**The change in volume per atom of chlorine-doped crystals and the search for a target value**

We want to find which of 13 chlorine-doped crystals has a change in volume per atom of 2.187 %, within 0.100 %. We calculate the change in volume per atom for one candidate at a time with PBE in VASP. Earlier calculations supply the distance to the site's neighbours for all candidates, and I list them here.

<table>
<tr><th>candidate</th><th>crystal structure</th><th>defect</th><th>mean distance to neighbours (Å)</th></tr>
<tr><td>Zn3Se2S</td><td>P3m1</td><td>Cl-doped, cell of 24 atoms</td><td>2.62</td></tr>
<tr><td>Sn2TeS3</td><td>Ima2</td><td>Cl-doped, cell of 24 atoms</td><td>2.89</td></tr>
<tr><td>ZnS</td><td>zinc blende</td><td>Cl-doped, cell of 32 atoms</td><td>2.61</td></tr>
<tr><td>Cs2InAgBr6</td><td>I4/mmm</td><td>Cl-doped, cell of 30 atoms</td><td>2.74</td></tr>
<tr><td>CdO</td><td>rock salt</td><td>Cl-doped, cell of 32 atoms</td><td>2.62</td></tr>
<tr><td>PtIrO4</td><td>P-42_1m</td><td>Cl-doped, cell of 24 atoms</td><td>2.23</td></tr>
<tr><td>Cd2HgSeS2</td><td>P3m1</td><td>Cl-doped, cell of 24 atoms</td><td>2.84</td></tr>
<tr><td>CeO2</td><td>fluorite</td><td>Cl-doped, cell of 24 atoms</td><td>2.58</td></tr>
<tr><td>Mg4Se3S</td><td>Pm-3m</td><td>Cl-doped, cell of 32 atoms</td><td>2.91</td></tr>
<tr><td>ZnCd2TeSeS</td><td>Pmm2</td><td>Cl-doped, cell of 24 atoms</td><td>2.90</td></tr>
<tr><td>GaCuTeS</td><td>I2_12_12_1</td><td>Cl-doped, cell of 32 atoms</td><td>2.89</td></tr>
<tr><td>Zr4HfN5</td><td>I4/m</td><td>Cl-doped, cell of 40 atoms</td><td>2.55</td></tr>
<tr><td>Zn5CdO6</td><td>P3m1</td><td>Cl-doped, cell of 36 atoms</td><td>2.46</td></tr>
</table>

Earlier results for chlorine-doped crystals show that those with a larger distance to the site's neighbours mostly have a smaller change in volume per atom. I use this to guide the choice.

1. The search opens with Cl-doped Zn5CdO6, which gives 3.893 %.
2. This is above the target, so we pick a crystal with a larger distance to the site's neighbours next: Cl-doped Zn3Se2S, with a distance to the site's neighbours of 2.62 Å. It gives 2.229 %.

The result falls within the tolerance, so this is the crystal the search is after.